Adjusting the minimum direct gap of Ge2SeS (Pmn2_1) by varying the biaxial strain in the (010) plane

Our question concerns Ge2SeS (Pmn2_1): for which biaxial strain in the (010) plane is its minimum direct gap equal to 1.158 eV, within a tolerance of 0.004 eV? We answer it by calculation, using Quantum ESPRESSO 7.5 with rev-vdW-DF2. It should be kept in mind that runs are possible at -0.8, 0, +0.8 and +1.6 % and at no other settings.

A first calculation is made at 0 %. The result is 1.101 eV. This is too low. Since a single run does not tell us in which direction to go, we make a second run at +0.8 %, which gives 1.149 eV. Since the last step brought us closer without reaching the target, we continue in the same direction to +1.6 %. The result is 1.159 eV. Since this value is close enough to the target of 1.158 eV, the search is complete. It took three runs. An interpolation between the runs suggests that the value of exactly 1.158 eV corresponds to roughly +1.520 %.